For Si5Ge6Sn (Cm), the share of Ge replaced by C is varied until the lattice parameter c reaches 10.278 Å, within 0.100 Å. Each value comes from GFN1-xTB in tblite 0.8.0. Settings available for runs: 0, 16.7, 50 and 100 %. Intermediate values are not covered.

Starting at 100 %, the result is 9.083 Å. Since the first run already sat at the end of the range and fell short of the target, only settings on one side are left. Next is 16.7 %: 11.019 Å. A straight line through the last two runs reaches the target at about 49 %. The nearest available setting is 50 %, which gives 10.252 Å. That is close enough to the target of 10.278 Å, and no further runs are needed.